### On the biaxial strain in the (0001) plane required for a given mean nearest-neighbour distance of WSeS (P-6m2)

Which biaxial strain in the (0001) plane brings the mean nearest-neighbour distance of WSeS (P-6m2) to 2.4552 Å, within 0.0010 Å? Calculations with PBE+D3(BJ) in VASP can answer this. Runs are possible at -2.4, -1.2, 0, +1.2 and +2.4 % and at no other settings.

At 0 %, the calculation gives 2.4624 Å.

At this point the result is too high. It is known that stretching a crystal usually moves its atoms apart, so the search moves to −1.2 %. This gives 2.4553 Å. This meets the target within the tolerance. The search is complete after two runs.